We search for the biaxial strain in the (10-10) plane that brings the volume per atom of Ba3NaN (P6_3/mmc) to 43.4 Å³ ± 0.1 Å³. All runs use PET-OMat-S in UPET 0.3.1. The choice of setting is limited to -3, -2, -1 and 0 %.

First run: 0 %, giving 43.6 Å³.

So far the value is too high. We know that stretching a crystal usually gives it more volume. The search therefore moves to -1 % and obtains 43.4 Å³. This value is within the tolerance of the target. The search took two runs in total.